The task is to find the pressure at which the lattice parameter a of Nb5CN4 (P-6m2) reaches 2.950 Å, within 0.002 Å. Each run is a MACE-MPA-0 calculation in MACE 0.3.16. Runs are available only at the following settings: 0, 3, 6 and 12 GPa.

The initial run is made at 0 GPa and gives 2.967 Å. The current value is too high. Since pressure usually shortens the lattice parameters, the next run uses 6 GPa, which gives 2.951 Å. The result matches the target 2.950 Å within the tolerance, so no further runs are needed.